The task is to determine the pressure that brings the minimum direct gap of HgH4C3I2N (P-1) to 1.441 eV, allowing a deviation of 0.030 eV. Each run is an rVV10 calculation in the unnamed code. Consider only 0, 2, 4 and 8 GPa, since runs at any other setting are not possible here.

The run at 0 GPa returns 1.921 eV. The first value is too high, and it was obtained at an end of the range. Only one direction is left. Setting 2 GPa gives 1.600 eV. We proceed further, to 4 GPa, because the previous step fell short. It gives 1.440 eV. The tolerance is satisfied, and the search is complete.